## Search among crystals that contain silicon for a given density

Question: which of 15 crystals that contain silicon has a density of 3.9 g/cm³, within 0.4 g/cm³? The density is calculated with PBEsol in Quantum ESPRESSO, one candidate at a time. The mean atomic mass of each candidate is already known:

| candidate | structure | mean atomic mass (u) |
|---|---|---|
| TiSi4C5 | R3m | 22.0 |
| MoSiGe | P4/mmm | 65.6 |
| Ti2Ta2Si3Ge | Pmm2 | 76.8 |
| NbCo6Si3Ge3 | P6mm | 57.6 |
| Li2CdSiO4 | C2/m | 27.3 |
| CaSiN2 | I-42d | 24.0 |
| PtIrSi2 | Pmm2 | 110.9 |
| CoNiRu2Si8 | R3m | 45.4 |
| SiO2 | Pna2_1 | 20.0 |
| Pd5PtSi3 | Amm2 | 90.2 |
| LaCu2Si2 | Fmmm | 64.4 |
| YScSi2O7 | C2 | 27.5 |
| Si3Ge5SnPb | P1 | 77.3 |
| Si2GeSnO8 | Pm | 31.3 |
| Pt6Si2Pb | P-62m | 159.3 |

Trend for crystals that contain silicon from earlier results: higher mean atomic mass, mostly higher density. The search follows this trend.

Run 1: NbCo6Si3Ge3, density 8.0 g/cm³.

The result is too high. SiO2, with a lower mean atomic mass of 20.0 u, follows and gives 2.2 g/cm³.

A straight line through the last two results puts the target at a mean atomic mass of about 31.0 u. Of the remaining candidates, Si2GeSnO8 comes nearest (31.3 u). It gives 5.6 g/cm³.

The straight line through the two latest results reaches the target near a mean atomic mass of 25.6 u. The nearest candidate left is CaSiN2, at 24.0 u, which gives 3.4 g/cm³.

Too low. Moving to a higher mean atomic mass, YScSi2O7 (27.5 u) is calculated next and gives 3.8 g/cm³.

With a deviation from 3.9 g/cm³ inside the tolerance, this crystal is the one sought.